The target was a mean nearest-neighbour distance of 2.4123 Å for TiS (WC type), with a tolerance of 0.0020 Å, and the setting to find was the thickness of a film with (11-20) faces. All runs used PBEsol in Quantum ESPRESSO 7.5. I was limited to runs at 6.4, 8.1, 9.7 and 11.3 Å, so no intermediate settings were tried.

The first run, at 8.1 Å, gave 2.4024 Å. Too low, and one point was not enough to know the direction. A second run at 6.4 Å gave 2.3881 Å.

The step had been in the wrong direction, so I turned around and ran 11.3 Å on the other side. That gave 2.4193 Å. Since the target fell between the values at 8.1 Å and 11.3 Å, I tried 9.7 Å, which lies in between. That gave 2.4129 Å. The result was within the tolerance, which ended the search after four runs.